Goal: among 8 crystals of space group P-62m that contain tellurium, find one with a band gap of 1.2 eV (tolerance 0.1 eV). Each candidate is calculated separately in GPAW at the PBEsol level.

The table below gives the volume per atom of the candidates as found in earlier calculations.

```
candidate    volume per atom (Å³)
K5AgTe3                     41.97
Zr6FeTe2                    20.40
Cr3Ag2TeSe6                 19.02
Na5LiTe6                    30.29
Rb5AgTe3                    47.31
LiY3Te2S3                   37.52
Na5AgTe3                    32.23
Zr6TiTe2                    21.23
```

Guide for the choice: in earlier results for crystals of space group P-62m that contain tellurium, volume per atom and band gap mostly rise together.

Run 1 is Zr6TiTe2. Result: 0.0 eV.

The result lies below the target. The next candidate therefore has a larger volume per atom: K5AgTe3, at 41.97 Å³, which gives 1.2 eV.

Match found. The search ends with this crystal.